**Crystals of space group Immm: picking a crystal with the desired density**

The task is to find, among 14 crystals of space group Immm, one whose density is 8.43 g/cm³ within 0.30 g/cm³. The density comes from MACE-MPA-0 calculations in MACE, run for one candidate at a time. The mean atomic mass is already known for every candidate and is listed below.

```
candidate	mean atomic mass (u)
TaNbV2S8	52.69
Cr2SnPbO8	46.49
Mn2Fe3	55.48
CoWMo2Si8	54.95
Sc4Al3N7	25.63
Nb2PtSi2	87.41
ZrTi4N5	35.27
FeW2B2	89.03
CoRu2Si6	47.73
Ba2Sn3	126.16
ZrHf4N5	87.52
Sc3FeC4	29.84
Ni4Rh	67.54
Ta2NbC3	81.81
```

Among crystals of space group Immm, a higher mean atomic mass has mostly gone with a higher density in earlier results, so the next candidate is chosen accordingly.

I started with FeW2B2 and got a density of 14.14 g/cm³.

The last result lies above the target. Going to a lower mean atomic mass, the choice is Cr2SnPbO8 with 46.49 u, giving 6.54 g/cm³.

Linearly, the last two results point to a mean atomic mass near 57.07 u. The next candidate is Mn2Fe3, whose mean atomic mass of 55.48 u is nearest, and it gives 8.63 g/cm³.

The value is acceptably close to 8.43 g/cm³, which makes this crystal the answer.